# ZnSnSb2 (I-42d): setting density by biaxial strain in the (001) plane

At which biaxial strain in the (001) plane does ZnSnSb2 (I-42d) reach a density of 5.480 g/cm³, within 0.006 g/cm³? Runs with SevenNet-0 in SevenNet 0.13.0 answer this. Only -1.2, 0, +1.2 and +2.4 % are open for calculation.

Run 1: 0 %, result 5.439 g/cm³.

Current result: too low. Because stretching a crystal usually lowers its density, -1.2 % is the setting to try next. The run gives 5.480 g/cm³.

This result is close enough to 5.480 g/cm³, and the search ends.